Calculations with PBE+D3+SOC, run in SIESTA, are used to locate the biaxial strain in the (10-10) plane at which the band gap of AlInCu2O4 (P-3m1) comes to 0.627 eV, with a tolerance of 0.020 eV. Geometries were taken from an earlier relaxation with PBEsol. Calculations are available at -1.5, 0, +1.5 and +3 % and at no other settings.

We begin at 0 %, where the calculation yields 0.781 eV.
The value exceeds the target, but one run alone does not reveal which way the setting should change. A second run at +1.5 % gives 0.623 eV.
That is close enough to the target of 0.627 eV, so no further run is needed.
By interpolation between the runs, a value of exactly 0.627 eV lies at about +1.46 %.